## Biaxial strain in the (001) plane as a control on the minimum direct gap of Zn4SiGeSn2N8 (P1)

Calculations with PBE in VASP are used to determine the biaxial strain in the (001) plane at which Zn4SiGeSn2N8 (P1) has a minimum direct gap of 1.209 eV, to within 0.008 eV. Calculations are available only at the following settings: -3, -2, -1 and 0 %.

The search opens with a run at 0 %, which gives 1.130 eV. With the extreme setting already giving too low a value, the search can only proceed in one direction. The next run therefore uses −1 %, and the value it gives is 1.208 eV. With the result now inside the tolerance, the search ends. It required two runs in all.